To identify a crystal with an electron affinity of 4.519 eV (tolerance 0.100 eV) among 15 films with (100) faces, PBE calculations were run in CP2K 2026.2 for one candidate at a time. These calculations were performed on structures previously relaxed with r2SCAN.

The table below gives the band gap for each candidate, as obtained in previous calculations.

```
candidate,crystal structure,film,band gap (eV)
HfO2(100),C2/m,18.9 Å,3.50
HfSiO4(100),P-42_1m,9.0 Å,4.76
YScN2(100),P4/nmm,6.7 Å,0.99
YSc2In3N6(100),C2/m,13.9 Å,1.35
GaIn3Te4(100),I-42m,12.4 Å,0.29
MgCdHg3S5(100),Imm2,6.2 Å,0.95
NbSi2BiO8(100),I-4m2,6.8 Å,2.25
CsAuO(100),Cmcm,5.8 Å,1.36
Sc2GaN3(100),Cmc2_1,16.1 Å,1.17
BaClF(100),P4/nmm,8.7 Å,5.12
ZrO2(100),P4_2/nmc,3.6 Å,3.60
Si2Ge3Sn(100),I-4m2,"6.1 Å, H-capped",1.10
ScIn2N3(100),Cmc2_1,10.7 Å,1.22
Sr2MgWO6(100),I4/m,8.3 Å,1.88
BaSrF4(100),P4/nmm,6.3 Å,5.25
```

Earlier results for films with (100) faces had shown a tendency for those with a larger band gap to have a smaller electron affinity, and the search made use of this. The initial candidate, ScIn2N3(100), gave an electron affinity of 4.242 eV. The next candidate, MgCdHg3S5(100), was chosen for its smaller band gap of 0.95 eV, because the previous value was too low. It gave 4.474 eV. This value agreed with the target of 4.519 eV within the tolerance, and the crystal was taken as the one sought.